In this example we ask at which strain along [111] under uniaxial stress the minimum direct gap of SiO2 (Fd-3m) reaches 8.554 eV, within 0.020 eV. We answer the question with calculations using mBJ in VASP. Before these calculations were made, the structures were relaxed with PBEsol. In the present case, a calculation can be run at -2.4, -1.2, 0, +1.2 and +2.4 % only.

At 0 %, the calculated value is 8.883 eV. Because the value is too high and one run gives no sense of direction, we make a second run, at +1.2 %. This gives 8.747 eV. The last two runs define a straight line, which crosses the target at approximately +2.9 %. At the nearest available setting, +2.4 %, we obtain 8.554 eV. With this result the target is met within the tolerance. In total the search required three runs.